Using PBEsol in VASP, I searched for the strain along [100] under uniaxial stress at which SrMg2N2 (P4mm) has a static permittivity of 22.7, within 0.1. My runs can be set up at -1.5, -1, -0.5 and 0 % and nowhere else.

At 0 %, the first run gives 23.3. The first run was at an extreme setting and gave a value that was too high. Only settings on one side of it remain, so I continued with −0.5 %, which gives 22.7. This is within the tolerance, so I ended the search here.